## Candidates among crystals of three elements for a chosen Debye temperature

Among 9 crystals of three elements, one with a Debye temperature of 354.25 K (tolerance 10.00 K) is sought. The Debye temperature is calculated candidate by candidate using MACE-MPA-0 in MACE 0.3.16.

Earlier calculations give the following mean nearest-neighbour distance for the candidates:

```
candidate,structure,mean nearest-neighbour distance (Å)
MnTlF3,cubic perovskite,2.3417
Nb2Co3Pt3,P-4m2,2.6933
Y2InPb5,I4/mmm,3.4209
Y3SbP2,Immm,2.8431
Mg3TeSe2,Cmc2_1,2.6359
TiNbO4,R-3m,2.1418
Ba2SiGe,Amm2,3.0086
Al2CoRh,Imm2,2.5004
MgBi2O6,P-42_1m,2.1162
```

In earlier results for crystals of three elements, those with a larger mean nearest-neighbour distance have mostly had a lower Debye temperature. This trend, which holds for crystals of three elements, is used to guide the choice.

Starting with Nb2Co3Pt3, the result is 394.24 K. As the result is too high, the search moves to a larger mean nearest-neighbour distance, choosing Ba2SiGe (3.0086 Å). This gives 190.77 K. A straight line through the last two results puts the target at a mean nearest-neighbour distance of about 2.7553 Å. Of the candidates left, Y3SbP2 comes nearest (2.8431 Å), and it gives 359.33 K. The search is complete after three runs, as this is the crystal sought.